The question addressed here is the share of Br replaced by Cl needed for the density of Zn2PBr (P3m1) to reach 4.267 g/cm³ within 0.030 g/cm³. It is answered by r2SCAN+D4+SOC calculations run in the unnamed plane-wave code. Calculations are available only at 0, 33.3, 66.7 and 100 %.

The initial run is made at 33.3 % and gives 4.079 g/cm³.

A value below the target after one run leaves the direction open, so the next run is placed at 66.7 %. The result is 3.893 g/cm³.

The last step went in the wrong direction, so the next run is made on the other side, at 0 %. It gives 4.268 g/cm³.

The value falls within the tolerance, which ends the search after three runs.

By interpolation between the runs, the setting for exactly 4.267 g/cm³ is about 0.2 %.

The table below lists all runs described above in the order in which they were carried out.

```
share replaced (%)  density (g/cm³)
33.3                          4.079
66.7                          3.893
0                             4.268
```